Which of 9 crystals of space group I-42m that contain oxygen has a lattice parameter a of 5.593 Å, within 0.030 Å? To find out, I calculated the lattice parameter a of the candidates one at a time with LDA in CP2K 2026.2.

The table below lists the mean atomic mass of each candidate, which was known beforehand:

| candidate | mean atomic mass (u) |
|---|---|
| KLaSn2O6 | 51.1 |
| Zr3GeO8 | 39.5 |
| KAg2AsO4 | 49.2 |
| Na3VO4 | 23.0 |
| Al2SnPbO6 | 47.6 |
| ScTi2AgO6 | 34.5 |
| ZrAl2PbO6 | 44.8 |
| LaYSc2O6 | 41.4 |
| KLaTi2O6 | 37.0 |

Among crystals of space group I-42m that contain oxygen, a higher mean atomic mass has mostly gone together with a larger lattice parameter a in earlier results, and this guided the search.

I began with Zr3GeO8, whose lattice parameter a came out as 4.957 Å. This value is too low. A higher mean atomic mass was called for, so I chose KLaSn2O6, at 51.1 u, which gave 5.585 Å. This is the crystal sought. The search took two runs in total.